This search targets a band gap of 1.18 eV, within 0.01 eV, for V3In3N8 (Pm). The variable is the biaxial strain in the (001) plane, and PBE calculations in GPAW 26.7.0 supply each value. Runs are available at 0, +1.2, +2.4 and +3.6 % and at no other settings.

The search starts at 0 %, where the result is 1.31 eV. With the first run at the edge of the range and its value too high, every remaining candidate lies on one side. The search turns to +2.4 % and obtains 1.18 eV. The value now falls within the tolerance, which ends the search after two runs.